### Choosing among crystals of four elements by band gap

Which of 9 crystals of four elements has a band gap of 2.232 eV, to within 0.090 eV? The band gap is calculated for one candidate at a time, with PBEsol+D3(BJ) in VASP.

The following table gives the formation energy for each candidate, as found in earlier calculations.

```
candidate     structure  formation energy (eV/atom)
Mg3ZnGe2O8         R-3m                     −2.2782
ZnIn2SnO6         P-6m2                     −1.5431
Al2In2BiAs3          Pm                     −0.1012
Al2In4Sb5P         P3m1                      0.0024
Al2In4As5P         P3m1                     −0.1868
Mg3ZnSi2O8         R-3m                     −2.7424
Mg3ZnSn2O8         R-3m                     −2.2186
MgGeAsP      I2_12_12_1                     −0.2172
ZnCdAsCl            R3m                     −0.1971
```

For crystals of four elements, previous calculations suggest that as the formation energy rises, the band gap tends to fall. We choose the next candidate on that basis. For Mg3ZnSi2O8, the first candidate, the calculated band gap is 3.765 eV. This is too high, so the next candidate should have a higher formation energy: ZnIn2SnO6, with −1.5431 eV/atom. It gives 0.000 eV. From a straight line through the two most recent results, we need a formation energy of about −2.2541 eV/atom. Mg3ZnGe2O8, with −2.2782 eV/atom, is the closest of the remaining candidates and gives 2.251 eV. This is the crystal we were looking for, so the search stops here.